### Determination of the biaxial strain in the (001) plane at which Ir (fcc) attains a target volume per atom

The aim was to find the biaxial strain in the (001) plane for which the volume per atom of Ir (fcc) equals 14.889 Å³ to within 0.050 Å³. To this end, optB88-vdW calculations were run with SIESTA 5.4.2. Calculations can be performed only at the following settings: -3, -1.5, 0, +1.5 and +3 %.

Initially, 0 % was used, and 14.631 Å³ was obtained.

A value that is too low has been obtained up to this point. Since stretching a crystal usually gives it more volume, the setting +1.5 % is selected next, and the result is 14.877 Å³. This lies within the tolerance, and the search is ended.